At which biaxial strain in the (001) plane does the mean nearest-neighbour distance of V2O5 (P2_1/m) come to 1.6783 Å, within 0.0010 Å? The question was answered with LDA calculations carried out in CP2K. Runs are available at -2.4, -1.2, 0, +1.2 and +2.4 % and at no other settings, which means the setting in question can only be one of these.

At −1.2 %, the first value obtained is 1.6836 Å. It is known that stretching a crystal usually moves its atoms apart. With the current value too high, this pointed the search toward −2.4 %, and the run there gave 1.6782 Å. Since the value is within the tolerance, the search ends at this run, having used two runs in total. By interpolation between the runs, exactly 1.6783 Å would fall at about −2.38 %.